Out of 14 crystals that contain barium, one is sought whose longitudinal speed of sound equals 6.14 km/s within 0.10 km/s. The longitudinal speed of sound is computed candidate by candidate with MACE-MPA-0 in MACE. Earlier calculations give the volume per atom of each candidate. The values are listed below.

\begin{tabular}{lrr}
\hline
candidate & structure & volume per atom (Å³) \\
\hline
Ba2TiSiO6 & Fm-3m & 12.06 \\
Ba2Sn3PbO9 & P4/mmm & 14.44 \\
BaCaLi2H6 & Fm-3m & 11.47 \\
BaNi2AsP & I4mm & 19.29 \\
BaLiPdH3 & P6\_3/mmc & 14.77 \\
BaSrCuTeO2 & P4mm & 21.16 \\
Ba2CaNb3O9 & Cmmm & 13.90 \\
BaCaHf2O6 & Pmm2 & 14.44 \\
BaLi9Co2 & P6/mmm & 19.36 \\
Ba2NbRuO6 & P4/mmm & 14.05 \\
Ba3Ni & Cmmm & 50.09 \\
Ba2SrBiP & P4/mmm & 40.35 \\
Ba4TeSe3 & Pm-3m & 38.96 \\
Ba2LuNbO6 & Fm-3m & 15.10 \\
\hline
\end{tabular}

In crystals that contain barium, the longitudinal speed of sound and the volume per atom have mostly varied in opposite directions in earlier results. The search relies on this tendency when choosing candidates.

First, Ba2Sn3PbO9 is examined. Its longitudinal speed of sound is 5.69 km/s. The result is below the target. Moving to a smaller volume per atom leads to Ba2TiSiO6, whose volume per atom is 12.06 Å³. The calculation gives 7.47 km/s. Drawing a straight line through the two latest results gives a volume per atom of roughly 13.84 Å³. Among those left, Ba2CaNb3O9 lies nearest, at 13.90 Å³. It yields 6.44 km/s. This result is too high. A crystal with a larger volume per atom is taken next. This is Ba2NbRuO6, with a volume per atom of 14.05 Å³, and it gives 6.11 km/s. It meets the target of 6.14 km/s within the tolerance. The search ends after four runs.